**Selecting among films that contain niobium by density of states near the Fermi level**

This search covers 10 films that contain niobium. The target density of states near the Fermi level is 0.523 states/eV per atom, with a tolerance of 0.010 states/eV per atom. One candidate at a time is calculated with PBEsol, using the unnamed plane-wave code.

The mean nearest-neighbour distance of every candidate is known from earlier calculations. It is shown below.

```
candidate          crystal structure                    film  mean nearest-neighbour distance (Å)
NbAl5Ni2(100)                 I4/mmm                   3.9 Å                                 2.42
NbW8(100)                     I4/mmm                  14.3 Å                                 2.68
TaNbVWO8(010)                   Imm2                  10.2 Å                                 1.92
HfTa2Nb3C3(11-20)                  –  9 Å, Hf at the surface                                 2.12
Ti3NbCN3(11-20)                  R3m                   7.6 Å                                 2.03
Nb2Au3(110)                   I4/mmm                   6.1 Å                                 2.79
ZrTaNb2N4(11-20)                P3m1                   4.5 Å                                 2.03
TiNbC(11-20)                    P3m1                   4.6 Å                                 2.04
TiNbC2(110)                   P4/mmm                   8.8 Å                                 2.12
Ta2NbW5(100)                  I4/mmm                   6.8 Å                                 2.71
```

Among films that contain niobium, a larger mean nearest-neighbour distance mostly goes with a higher density of states near the Fermi level. Earlier results show this. We use it to choose the next candidate.

The first crystal tried is ZrTaNb2N4(11-20). The result is 0.763 states/eV per atom. The value is too high. We therefore choose a crystal with a smaller mean nearest-neighbour distance. That crystal is TaNbVWO8(010), with 1.92 Å. It gives 0.527 states/eV per atom. This is within the tolerance of the target. This crystal is the one we were looking for.